The task is to find the share of In replaced by Al at which In4SbAsP2 (Pmm2) has a transverse speed of sound of 2.7 km/s, allowing a deviation of 0.1 km/s. To do so, we perform calculations with PET-OMat-S in UPET. It should be kept in mind that runs are possible at 0, 25, 50, 75 and 100 % and at no other settings.

The first run, at 0 %, gives 2.3 km/s. With the first run at an end of the range and its result too low, the remaining candidates lie on one side. 25 % is run next and gives 2.5 km/s. Assuming a straight line through the two most recent points, we expect the target at about 50 %. The run at 50 %, the nearest available setting, gives 2.7 km/s. This lies within the tolerance, and we stop the search at this point.